Finding the pressure that gives AlGaAg2O4 (C2/m) a chosen lattice parameter c

Our goal: tune the pressure until the lattice parameter c of AlGaAg2O4 (C2/m) comes to 4.930 Å, to within 0.009 Å. Each run is a PBEsol calculation done in VASP. Keep in mind that runs are possible only at 0, 5, 10, 15 and 20 GPa, and at no other setting.

First we try 10 GPa. The result is 4.976 Å. The result is too high. It helps to recall that pressure usually shortens the lattice parameters. Following that, we try 20 GPa, which gives 4.896 Å. A straight line through the last two runs reaches the target at about 15.8 GPa. The nearest setting we can use is 15 GPa, and it gives 4.933 Å. This result is close enough to the target of 4.930 Å, which ends the search.